### Dependence of the uniaxial stress of CdHgI2Br2 (P-4m2) on strain along [110] under uniaxial stress

Calculations with PBE+D3(BJ), performed in GPAW 26.7.0, were used to establish at which strain along [110] under uniaxial stress the uniaxial stress of CdHgI2Br2 (P-4m2) came to 0.057 GPa within a tolerance of 0.007 GPa. No settings other than -1, -0.5, +0.5 and +1 % could be used for the runs.

Starting at +1 %, the calculation gave a value of 0.071 GPa. The current value was too high, and because more stretching needs more tensile stress, the search turned to the side this implied. At -0.5 % the result was -0.033 GPa.

Since the target fell between the values at -0.5 % and +1 %, an intermediate setting, +0.5 %, was chosen next. The result was 0.035 GPa. The search therefore found no suitable setting. Of the two neighbouring settings +0.5 % and +1 %, whose results lay on either side of the target of 0.057 GPa, +1 % was closer, with 0.071 GPa. Linear interpolation gave an estimate of about +0.81 %.

The runs described above are listed below in the order in which they were made.

```
strain (%)  uniaxial stress (GPa)
1                           0.071
-0.5                       -0.033
0.5                         0.035
```